### Locating the pressure at which Zr2TiO6 (Immm) attains a prescribed mean nearest-neighbour distance

For Zr2TiO6 (Immm), the aim is to find the pressure at which the mean nearest-neighbour distance comes to 2.138 Å within 0.001 Å. Calculations with rigid-ion Morse, carried out in LAMMPS 22 Jul 2025, settle the matter. Runs are possible at no settings other than 0, 2.5, 5, 7.5 and 10 GPa, so the question can be answered only to within the spacing of this set.

Starting at 5 GPa, one obtains 2.151 Å.

It is known that pressure usually brings the atoms closer together. With the current value too high, this fixes the side on which the search must continue, and the run with 7.5 GPa returned 2.144 Å.

A straight line through the last two runs reaches the target at about 9.6 GPa. The nearest available setting is 10 GPa, which gives 2.138 Å.

This lies within the tolerance, and the search ends here.